Let's find a crystal among 12 crystals that contain copper whose minimum direct gap is 0.67 eV, within 0.10 eV. We run VASP with HSE06 on one candidate at a time. We took the structures as relaxed with r2SCAN and did not relax them again. Here is the mean atomic mass of each candidate, known before the search starts.

```
candidate    structure  mean atomic mass (u)
CuAuRe2O8          I-4                 63.41
CuSi2N3         Cmc2_1                 26.96
ZnCuAgGeS4         I-4                 54.71
Sr2Cu2SeSF2       P4mm                 56.42
In3CuSb2Se2      P-4m2                101.18
CuSiAsS            R3m                 49.65
La2YCu3O6         C2/m                 54.45
NaCuSe          P4/nmm                 55.17
CdCu2GeTe4         I-4                102.82
ScCuS2           I-42d                 43.16
SrCuTeF         P4/nmm                 74.44
InCuSe2          P-4m2                 84.08
```

Earlier results give a useful rule for crystals that contain copper: where the mean atomic mass is higher, the minimum direct gap is mostly smaller. We let this guide the choice.

Starting with ScCuS2, the minimum direct gap is 2.47 eV. The result exceeds the target, so a higher mean atomic mass is needed. SrCuTeF has 74.44 u and gives 2.57 eV. SrCuTeF doesn't follow the rule of thumb, since its result lies further from the target. So there is more to it than the mean atomic mass. As the result lies above the target, the next choice is CdCu2GeTe4, with a higher mean atomic mass of 102.82 u. It gives 0.55 eV. A straight line through the last two results puts the target at a mean atomic mass of about 101.13 u. Of the crystals left, In3CuSb2Se2 comes closest with 101.18 u, and it gives 0.19 eV. That went the wrong way: In3CuSb2Se2 took us away from the target. The mean atomic mass is only a rough guide. As the result falls short of the target, InCuSe2, with a lower mean atomic mass of 84.08 u, is calculated next and gives 0.69 eV. That settles it: this is the crystal we were looking for, found after five runs.